Finding the pressure at which CrW3O12 (Cm) reaches a target lattice parameter b

The question addressed here is the pressure needed for the lattice parameter b of CrW3O12 (Cm) to reach 10.436 Å within 0.010 Å. It is answered by rev-vdW-DF2 calculations run in CP2K. Calculations are available only at 5, 10, 15 and 20 GPa.

The initial run is made at 20 GPa and gives 10.282 Å.

It is known that pressure usually shortens the lattice parameters. Given a result that is too low, the search continued with 15 GPa, which gave 10.358 Å.

A straight line through the last two runs reaches the target at about 9.9 GPa. The nearest available setting is 10 GPa, which gives 10.436 Å.

The result is close enough to 10.436 Å to lie within the tolerance, so the search stops here.

The following table summarises every run discussed above, listed in the order of execution.

| pressure (GPa) | b (Å) |
|---|---|
| 20 | 10.282 |
| 15 | 10.358 |
| 10 | 10.436 |